PBEsol calculations with the unnamed code locate the biaxial strain in the (001) plane giving Ta5SbAs3 (Cm) a density of 12.292 g/cm³ (tolerance 0.020 g/cm³). Calculations are available only at -1, 0, +1 and +2 %.

The first run, at +2 %, gives 12.135 g/cm³. Because stretching a crystal usually lowers its density, a value that is too low points to +1 %. It gives 12.291 g/cm³. This is within tolerance of the target, and no further runs are needed.